Choice of biaxial strain in the (111) plane for a set maximum zone-centre phonon frequency without LO shift of BaB6 (Pm-3m)

The question is at which biaxial strain in the (111) plane the maximum zone-centre phonon frequency without LO shift of BaB6 (Pm-3m) reaches 1049.62 cm⁻¹, within 5.00 cm⁻¹. Calculations with PET-OMat-S in UPET 0.3.1 answer it. Runs are available only at the following settings: -1.5, 0, +1.5 and +3 %.

At 0 % the result is 1077.38 cm⁻¹. The value is too high. One run gives no direction. The second run, at +3 %, yields 1014.70 cm⁻¹. A straight line through the two latest points reaches the target at roughly +1.3 %. The setting +1.5 % comes closest. The run there gives 1047.90 cm⁻¹. The result matches the target of 1049.62 cm⁻¹ within the tolerance. The search stops after three runs.